A worked example: screening films that contain tellurium by electron affinity

Which of these 11 films that contain tellurium has an electron affinity of 3.86 eV, to within 0.03 eV? To find out, we calculate the electron affinity for one candidate at a time, using r2SCAN in VASP. The atomic positions and cell shapes come from an earlier relaxation with PBEsol. For each candidate, the band gap is already known from earlier calculations. The table that follows lists them.

| candidate | crystal structure | film | band gap (eV) |
|---|---|---|---|
| MgCd3Te2S2(11-20) | R3m | 8.7 Å | 1.998 |
| MgZnHg3Te5(100) | Imm2 | 4.5 Å | 1.805 |
| LaSbTe(100) | – | 9 Å, Te at the surface | 0.321 |
| MnTe(11-20) | wurtzite | 6.6 Å | 0.702 |
| SnPbTeSe(11-20) | R3m | 4.4 Å | 1.294 |
| Cu2GeTe3(100) | Imm2 | 4.3 Å | 0.570 |
| Nb2Te3(010) | C2/m | 3.6 Å | 0.285 |
| Pb2TeS(11-20) | R-3m | 4.4 Å | 1.787 |
| Te8Se(100) | C2 | 14.8 Å | 0.657 |
| Ge4SnTe4S(11-20) | R3m | 8.4 Å | 0.798 |
| Zn3Hg2Te5(100) | I-4m2 | 8.8 Å | 1.255 |

Among films that contain tellurium, a larger band gap mostly goes together with a smaller electron affinity, as earlier results show. This gives us a useful hint for choosing the next candidate.

The first candidate is Nb2Te3(010). Its electron affinity comes out as 4.50 eV. The result is above the target. Moving to a larger band gap leads to SnPbTeSe(11-20), whose band gap is 1.294 eV. The calculation gives 3.48 eV. A straight line through the last two results puts the target at a band gap of about 0.918 eV. Of the candidates left, Ge4SnTe4S(11-20) comes nearest, with 0.798 eV, and it gives 3.98 eV. Since the value exceeds the target, the next candidate should have a larger band gap. The calculation for Zn3Hg2Te5(100), whose band gap is 1.255 eV, gives 3.88 eV. This matches the target of 3.86 eV, so this crystal is the one we were looking for. The search took four runs.